### Finding a crystal with a target minimum direct gap among crystals that contain tin

Our target is a minimum direct gap of 1.24 eV, with a tolerance of 0.20 eV, somewhere among 12 crystals that contain tin. We calculate the candidates one by one with HSE06 in VASP 6.6.1.

For each candidate, the volume per atom is already available from earlier calculations. The values are as follows.

```
candidate,structure,volume per atom (Å³)
CdAu2SnS4,I-42m,24.19
Ca3SnO,Pm-3m,22.57
SnSiO4,I-4,18.44
BaSnO3,R-3,16.13
ZnSnN2,R-3m,11.16
BaSnPbO4,Cmc2_1,16.21
MgHgSn2As4,I-4,27.95
ZnSnAsP,I2_12_12_1,24.04
SiSn,P-3m1,26.98
SrSnO3,I4/mcm,13.23
BaCaSnO4,Cmc2_1,15.08
Cu2ZnSnS4,I-42m,20.11
```

In earlier results for crystals that contain tin, the minimum direct gap has mostly been smaller where the volume per atom is larger, so the volume per atom serves as a guide for picking candidates. We start with BaCaSnO4, which gives 4.50 eV. The result is above the target. We move to a crystal with a larger volume per atom, CdAu2SnS4 at 24.19 Å³, and obtain 0.31 eV. Fitting a straight line to the last two results places the target at a volume per atom of about 22.17 Å³. Ca3SnO, at 22.57 Å³, is the closest of those left, and its result is 0.44 eV. The target lies above this result, so the search continues with Cu2ZnSnS4, which has a smaller volume per atom of 20.11 Å³. It yields 1.32 eV. That settles it after four runs: this crystal is the one we were looking for.